This search looks for the strain along [010] under uniaxial stress that brings the volume per atom of LaTe3 (Cmcm) to 31.694 Å³ (tolerance 0.040 Å³). Calculations use LDA in CP2K. The available settings are limited to -1, 0, +1 and +2 %, and the answer must be sought among these.

First run at 0 %: 31.173 Å³.

With the value too low and knowing that stretching a crystal usually gives it more volume, we step over to +1 %. That run gives 31.430 Å³.

Drawing a straight line through the last two points puts the target near +2.0 %. So next is +2 %: 31.694 Å³.

This falls within the tolerance of the target, and the search ends after three runs.

The table below collects the runs above, oldest first.

| strain (%) | volume per atom (Å³) |
|---|---|
| 0 | 31.173 |
| 1 | 31.430 |
| 2 | 31.694 |